The task is to find the biaxial strain in the (100) plane at which TaWN2 (Pmm2) has a volume per atom of 10.38 Å³, within 0.05 Å³, using PBE calculations in GPAW. Here the choice is restricted: a run can be set up at -3, -1.5, 0, +1.5 and +3 %, but nowhere else.

The first run, at 0 %, gives 10.61 Å³. The result so far is too high, and physics points the way: stretching a crystal usually gives it more volume. Moving accordingly to -3 % gives 10.14 Å³. By a linear estimate from the last two runs, the target lies near -1.5 %. The run at -1.5 %, the nearest setting available, gives 10.37 Å³. That is within the tolerance, so the search ends after three runs.